Calculations with PBEsol in VASP were used to locate the share of Na replaced by Li at which the Debye temperature of NaBr (rock salt) came to 226.3 K, within 3.0 K. Only the settings 0, 25, 75 and 100 % were available for the calculations.

At 0 %, the initial run resulted in 215.2 K. An extreme setting was used first, and its result was too low. This left settings on one side only. Of these, 25 % was calculated next, with a result of 226.6 K. The target of 226.3 K was thus met within the tolerance, and no further runs were made. Interpolating between the runs gave about 24.3 % as the setting for exactly 226.3 K.